At what pressure does the lattice parameter a of ScTaO4 (Cmc2_1) come to 3.7071 Å, within 0.0010 Å? Calculations with PBEsol in GPAW answer this. The available settings are limited to 0, 3, 6 and 12 GPa.

At 0 GPa, the first calculation yields 3.7168 Å. Our current value is too high, and pressure usually shortens the lattice parameters. The search therefore moves to 6 GPa, which gives 3.7075 Å. The result falls within the tolerance, so the search is finished after two runs.